The question is at which thickness of a hydrogen-capped film with (001) faces the minimum direct gap of Ge (diamond) reaches 1.18 eV, within 0.04 eV. We answer it with PBEsol calculations in GPAW. Keep in mind that calculations are possible at 5.7, 7.1, 8.5 and 10 Å and at no other settings.

The first run, at 5.7 Å, gives 1.84 eV. The first run used a setting at one end of the available range, and its result came out too high. Only settings on one side are left to try, so the next run uses 7.1 Å. It gives 1.47 eV. Since the last step moved toward the target but fell short, we continue in the same direction to 8.5 Å, which yields 1.20 eV. The result is within the tolerance, which completes the search. In total we made three runs.